## Tuning the density of KTaO3 (cubic perovskite) by pressure

We search for the pressure at which the density of KTaO3 (cubic perovskite) reaches 6.75 g/cm³ within 0.02 g/cm³, computing each run with PBE in the unnamed code. The setup permits runs at -2, -1, 0, 0.3, 0.7, 1.5, 5, 7.5 and 10 GPa. No intermediate or further settings enter the calculation.

Starting at 1.5 GPa, we find 6.88 g/cm³. So far the value is too high. We know that pressure raises the density. The next run therefore uses 0.3 GPa and returns 6.84 g/cm³. A straight line through the two latest runs points to about -2.40 GPa. The closest available setting, -2 GPa, returns 6.75 g/cm³. That meets the tolerance, so no further run is needed.